**Picking a crystal by minimum direct gap from crystals that contain titanium**

Question: which of the 8 crystals that contain titanium has a minimum direct gap of 0.74 eV, within 0.05 eV? I calculate the minimum direct gap with rVV10 in Quantum ESPRESSO 7.5, one candidate at a time.

Known mean atomic mass of each candidate:

```
candidate     structure  mean atomic mass (u)
BaSrTi2O6         Fm-3m                 41.67
TiWO5              I4mm                 44.53
BaCaTi2O6        P4/mmm                 36.91
TiPtSi     half-Heusler                 90.34
TiCoSb     half-Heusler                 76.19
Sc2TiPbO6           R32                 44.10
TiSi2O6            C222                 22.23
Hf3TiS8           P-3m1                 69.98
```

For crystals that contain titanium, earlier results suggest that the minimum direct gap is mostly smaller where the mean atomic mass is higher. I pick candidates on that basis.

Run 1 is Hf3TiS8, giving 0.45 eV.

Too low, so next a crystal with a lower mean atomic mass: TiWO5, at 44.53 u. It gives 0.76 eV.

This is the crystal I was looking for, and the search ends after two runs.